# Finding the biaxial strain in the (0001) plane at which ScAlO3 (R32) reaches the wanted band gap

To see where the band gap of ScAlO3 (R32) comes to 4.23 eV within 0.02 eV, I varied the biaxial strain in the (0001) plane and calculated each case with PBE in Quantum ESPRESSO 7.5. Runs are possible only at -2, -1, 0, +1 and +2 %.

I started at 0 % and got 4.36 eV. That is too high, and from one run I couldn't tell which way to go, so I tried +2 % next. It gave 4.01 eV.

A linear estimate from the two latest runs gives about +0.7 %. The nearest available setting is +1 %, and there the result was 4.23 eV. This meets the target of 4.23 eV within the tolerance, and I ended the search after three runs.